**Setting the electron affinity of MgTe (wurtzite) through the thickness of a film with (11-20) faces**

Which thickness of a film with (11-20) faces brings the electron affinity of MgTe (wurtzite) to 2.904 eV? We accept anything within 0.004 eV. To find out, we run r2SCAN in VASP 6.6.1. Before these calculations, the crystal structures had been relaxed. The method for that was PBEsol. The catch is that runs exist for 6.8, 11.4, 16 and 20.5 Å and for nothing in between.

We start at 20.5 Å. The result is 2.935 eV. With the extreme setting yielding an excessive value in the first run, the remaining candidates all lie on a single side. The subsequent calculation at 11.4 Å returns 2.857 eV.

Between 11.4 Å and 20.5 Å the value crosses the target. We try 16 Å in that range and get 2.905 eV. That is close enough to the target. The search took three runs.